Selecting from crystals of three elements by longitudinal speed of sound

This search goes through 12 crystals of three elements, calculating the longitudinal speed of sound of each in turn with r2SCAN+D4 in the unnamed code, until one reaches 7.426 km/s within 0.200 km/s.

Each candidate's volume per atom, known from earlier calculations, is shown in the table.

| candidate | structure | volume per atom (Å³) |
|---|---|---|
| CsS2O6 | R-3m | 11.00 |
| MgHg3S4 | P3m1 | 24.92 |
| Ga4AsP3 | Amm2 | 20.60 |
| Na3SI | Pm-3m | 29.16 |
| GaAlAs2 | R3m | 22.57 |
| GaAlSb2 | Pmn2_1 | 28.82 |
| Rb4Br3Cl | Im-3m | 33.61 |
| Cu3AgBr4 | P-43m | 24.02 |
| CaMg2N2 | P-3m1 | 12.96 |
| GaInAs2 | P-4m2 | 25.23 |
| In3AsP2 | I-4m2 | 26.38 |
| InCuO2 | P6_3/mmc | 13.56 |

Earlier results for crystals of three elements show that those with a larger volume per atom mostly have a lower longitudinal speed of sound. This guides the choice.

Starting with GaAlSb2 gives 4.553 km/s. With the value too low, InCuO2 is tried next for its smaller volume per atom of 13.56 Å³. Result: 5.513 km/s. Too low. Turning to a smaller volume per atom, the next candidate is CsS2O6 (11.00 Å³), which gives 7.494 km/s. This crystal is the one sought, matching 7.426 km/s. The search ends after three runs.